Target: a band gap of 4.89 eV, within 0.10 eV, among 14 crystals of space group R-3. Candidates are computed in turn with r2SCANh in the unnamed plane-wave code. The geometries used here were relaxed with PBE beforehand. Already known for all candidates is the mean atomic mass:

```
candidate  mean atomic mass (u)
Li2TaSbO6                  41.3
La2ScFeO6                  47.5
Li2TaNbO6                  38.4
Li2TaPO6                   32.2
MgTiO3                     24.0
ZnSnO3                     46.4
MgGeO3                     29.0
La2GaFeO6                  49.9
MgSnO3                     38.2
MgSiO3                     20.1
Li2TaAsO6                  36.6
Li2TaVO6                   34.2
La2AlFeO6                  45.7
La2FeBiO6                  63.9
```

Among crystals of space group R-3, those whose mean atomic mass is higher have mostly shown a smaller band gap in earlier results. The search uses this as a guide. Starting with La2GaFeO6, the calculated band gap is 2.88 eV. The result is too low. Next comes Li2TaVO6, whose mean atomic mass is lower (34.2 u). It gives 2.38 eV. Moving away from the target, Li2TaVO6 shows that mean atomic mass is not the only factor. The search goes on. To go up, the next choice is MgSiO3, whose mean atomic mass of 20.1 u is lower. It gives 7.58 eV. Linear estimate: a mean atomic mass of about 27.4 u. Nearest remaining candidate MgGeO3 (29.0 u), result 5.27 eV. A straight line through the two latest results reaches the target at a mean atomic mass of about 30.5 u. Next is Li2TaPO6, the closest left at 32.2 u, giving 4.87 eV. That matches the target of 4.89 eV, so this is the crystal sought, found after five runs.